Sought: a crystal among 12 crystals that contain nickel whose volume per atom is 12.88 Å³, within 0.40 Å³. The volume per atom is obtained with PET-OMat-S in UPET 0.3.1, for one candidate at a time.

The candidates are listed below together with their known mean atomic mass.

| candidate | mean atomic mass (u) |
|---|---|
| NiWPb2O6 (Fm-3m) | 75 |
| Sc3NiC4 (Immm) | 30 |
| Ti2NiCuO6 (R3) | 31 |
| V3Co4NiSi4 (Pm) | 47 |
| NiIr2 (Immm) | 148 |
| CsFeNiAs2 (I-4m2) | 79 |
| NiCu3 (C2/m) | 62 |
| YNiSb (half-Heusler) | 90 |
| Al2NiCu (P4/mmm) | 44 |
| Y2NiSnS6 (P-6m2) | 55 |
| Nd2NiSi3 (P-6m2) | 72 |
| CoNi2Cu2 (R-3m) | 61 |

Among crystals that contain nickel, a higher mean atomic mass has mostly been found together with a larger volume per atom in earlier results, and the selection was guided accordingly. Nd2NiSi3 is calculated first. A volume per atom of 19.98 Å³ is obtained. Since the value is too high, a candidate with a lower mean atomic mass is chosen. Ti2NiCuO6 (31 u) gives 10.42 Å³. The straight line through the two latest results indicates a mean atomic mass of about 42 u. Among those left, Al2NiCu, at 44 u, is nearest. It yields 12.58 Å³. The target of 12.88 Å³ is matched within the tolerance by this crystal, and the search was closed after three runs.